The search varies the share of In replaced by Al until the band gap of In2O3 (C2/m) matches 3.9 eV within 0.3 eV, using PBEsol+D3 in GPAW. A separate method, r2SCAN, supplies the relaxed crystal structures used here. Only the settings 0, 25, 50, 75 and 100 % are available for this search.

The first run, at 0 %, gives 0.9 eV. The opening run takes the outermost setting and falls short of the target. No setting lies further out, so the next candidate is 25 %. It gives 1.1 eV.

The last step moved the right way but not far enough, so the next run goes further, to 75 %. It gives 3.2 eV. By a linear estimate from the last two runs, the target lies at about 92 %. At the nearest setting, 100 %, the result is 4.7 eV. No available setting meets the target of 3.9 eV. It lies between the results for the neighbouring settings 75 % and 100 %, neither of which comes close enough. The nearer one, 75 %, gives 3.2 eV, and linear interpolation places the target near 87 %.